The task is to find, among 13 crystals of space group R3m, one with an elastic constant C33 of 262 GPa, within 10 GPa. Candidates are calculated one by one with SevenNet-0 in SevenNet.

The mean nearest-neighbour distance of every candidate has been calculated before. These values appear in the table.

| candidate | mean nearest-neighbour distance (Å) |
|---|---|
| Li3ZnSn | 2.7451 |
| CdPbTeSe | 3.0043 |
| HfVMoC2 | 2.1321 |
| HgPbTeSe | 2.8509 |
| CuSbSO | 2.2405 |
| Al2PN | 2.0121 |
| Ge2SnN4 | 2.0042 |
| Cu3AgPt | 2.5917 |
| ZrTaSiC | 2.3573 |
| Cd3PbSe4 | 2.7184 |
| NbSi6C7 | 1.9039 |
| ZrTiGe2O6 | 1.9574 |
| AlB4N5 | 1.5681 |

For crystals of space group R3m, mean nearest-neighbour distance and elastic constant C33 mostly move in opposite directions in earlier results. A larger mean nearest-neighbour distance thus points to a lower elastic constant C33. This rule is limited to crystals of space group R3m. Cu3AgPt is calculated first and gives 193 GPa. This is too low. The next candidate should have a smaller mean nearest-neighbour distance. ZrTaSiC, at 2.3573 Å, gives 249 GPa. A linear estimate from the last two results points to a mean nearest-neighbour distance of about 2.3029 Å. The closest candidate left is CuSbSO, with 2.2405 Å. Its result is 41 GPa. Contrary to the rule of thumb, CuSbSO moved the result away from the target. The mean nearest-neighbour distance does not account for everything. More candidates follow. Since the result is too low, the next choice is NbSi6C7, with a smaller mean nearest-neighbour distance of 1.9039 Å. The calculation gives 409 GPa. A straight line through the two latest results hits the target at a mean nearest-neighbour distance of roughly 2.0384 Å. The best match left is Al2PN with 2.0121 Å. Its value is 269 GPa. Its result meets the target of 262 GPa. This crystal is the answer.